Calculations with PBE+D3(BJ), performed in VASP, are used to determine the pressure at which the mean nearest-neighbour distance of AlPd3Bi2I2 (I-4m2) equals 2.7885 Å to within 0.0020 Å. Within this study, a crystal can be evaluated at 0, 1.5, 3 and 4.5 GPa only.

A first calculation is made at 1.5 GPa and returns 2.8167 Å. So far the value is too high. It is known that pressure usually brings the atoms closer together. The search therefore moves to 3 GPa, and the result is 2.8017 Å.

A linear estimate from the last two runs places the target near 4.3 GPa. The closest setting available is 4.5 GPa, which yields 2.7880 Å. This agrees with the target of 2.7885 Å within the tolerance, and the search ends after three runs.